So, for AlCuS2 (I-42d): which biaxial strain in the (110) plane brings its maximum zone-centre phonon frequency without LO shift to 436.8 cm⁻¹, to within 2.0 cm⁻¹? We'll work it out with PBEsol, using the unnamed code. Keep in mind that the choices are -3, -1.5, 0, +1.5 and +3 %. We can't do a run at any other setting.

Starting at +3 %, we get 419.5 cm⁻¹. Too low on the first try, and that was at the end of the range, so there is nothing further in that direction. We go to 0 %, which comes out at 436.4 cm⁻¹. This result meets the target within the tolerance, and with two runs made, we're finished.